## Searching crystals of space group Cmmm for a target volume per atom

Among 11 crystals of space group Cmmm, we look for one whose volume per atom equals 15.02 Å³ to within 1.00 Å³. The volume per atom is calculated with PBE in VASP 6.6.1, one candidate after another. The table below lists the mean atomic mass of every candidate, which is known in advance.

```
candidate  mean atomic mass (u)
ZrSn3O8                    47.9
NaScTe2                    80.8
SrSc3Zn                    57.6
SbSe5                      86.1
Zr3C2                      59.5
Al3BN2                     20.0
Si2P3                      29.8
WTeS4                      73.3
CaS2                       34.7
Ge2N                       53.1
Hg                        200.6
```

Our choice is guided by earlier results for crystals of space group Cmmm, in which a higher mean atomic mass mostly went along with a larger volume per atom.

Beginning with NaScTe2, we find a volume per atom of 56.12 Å³.

Since the result is too high, Si2P3 comes next. Its mean atomic mass of 29.8 u is lower. The calculation gives 16.30 Å³.

As the last result is too high, we pick Al3BN2, whose mean atomic mass of 20.0 u is lower, and find 11.06 Å³.

At this point the search can go no further. The rule we have followed, together with what the calculations have shown, puts the mean atomic mass of the wanted crystal somewhere between 20.0 u and 29.8 u, yet none of the remaining candidates lies there. Of everything computed in the three runs, the value for Si2P3 came closest, at 16.30 Å³.